We search 9 crystals of space group P3m1 that contain nitrogen for a band gap of 3.8 eV, within 0.1 eV. One candidate is calculated at a time, with GLLB-SC in GPAW. Before these calculations, all structures had been relaxed with PBE.

The mean atomic mass is already known for each candidate:

```json
[
  {"candidate": "ScBN2", "mean atomic mass (u)": 20.95},
  {"candidate": "ScGaN2", "mean atomic mass (u)": 35.67},
  {"candidate": "ScInPN", "mean atomic mass (u)": 51.19},
  {"candidate": "Al3In2BN6", "mean atomic mass (u)": 33.79},
  {"candidate": "YAl3Ga2N6", "mean atomic mass (u)": 32.78},
  {"candidate": "ZnSiN2", "mean atomic mass (u)": 30.37},
  {"candidate": "Y3Al2BN6", "mean atomic mass (u)": 34.63},
  {"candidate": "ScInN2", "mean atomic mass (u)": 46.95},
  {"candidate": "ScAlN2", "mean atomic mass (u)": 24.99}
]
```

In earlier results for crystals of space group P3m1 that contain nitrogen, the mean atomic mass and the band gap mostly move in opposite directions. A higher mean atomic mass points to a smaller band gap. This guides the search.

First candidate: ScInN2. Result: 2.5 eV.

This is too low. So a crystal with a lower mean atomic mass is next: ScGaN2, with 35.67 u. It gives 3.6 eV.

A straight line through the last two results points to a mean atomic mass of about 33.62 u. So Al3In2BN6, with 33.79 u, is next. This gives 0.8 eV.

Against the rule of thumb, Al3In2BN6 moved away from the target. Other factors than mean atomic mass matter too. We go on. To raise the result, ScBN2, with a lower mean atomic mass of 20.95 u, is calculated next: 3.8 eV.

This crystal meets the target of 3.8 eV. The search ends here.